Here is the question. Which of these 14 crystals of space group P4/mmm has a density of states near the Fermi level of 0.9 states/eV per atom, within 0.1 states/eV per atom? We calculate the density of states near the Fermi level one candidate at a time, with PBE in CP2K. The atoms were not relaxed in these runs. That step had been done before, with PBEsol. Each candidate comes with a known mean atomic mass. The table shows these values.

| candidate | mean atomic mass (u) |
|---|---|
| La2ScRuO6 | 51.98 |
| BaSrRh2O6 | 52.68 |
| Hf5Co4Ni | 118.69 |
| AuPt | 196.03 |
| CaGe2PbO6 | 48.85 |
| CrWS6 | 53.52 |
| Ti2CN | 30.44 |
| RbSn2PCl6 | 56.66 |
| Sr2VGaO6 | 39.19 |
| LiCdPt6 | 161.23 |
| TiTaCo6 | 72.80 |
| Al5CoNi4 | 42.86 |
| TiAl6W | 49.20 |
| Mn2CoAu | 91.44 |

We can lean on earlier results for crystals of space group P4/mmm. In those, the density of states near the Fermi level is mostly higher where the mean atomic mass is higher. So we pick candidates with that in mind.

The search begins with La2ScRuO6. Its density of states near the Fermi level is 0.3 states/eV per atom. The result is too low, so the next mean atomic mass should be higher. Hf5Co4Ni has 118.69 u. It gives 0.7 states/eV per atom. Draw a straight line through the last two results. It puts the target at a mean atomic mass of about 152.05 u. Of the crystals left, LiCdPt6 comes nearest, at 161.23 u. It gives 0.7 states/eV per atom. That is too low. So we want a crystal whose mean atomic mass is higher. We take AuPt, with a mean atomic mass of 196.03 u. It gives 0.8 states/eV per atom. That result falls inside the tolerance. The search ends here with this crystal, after four runs.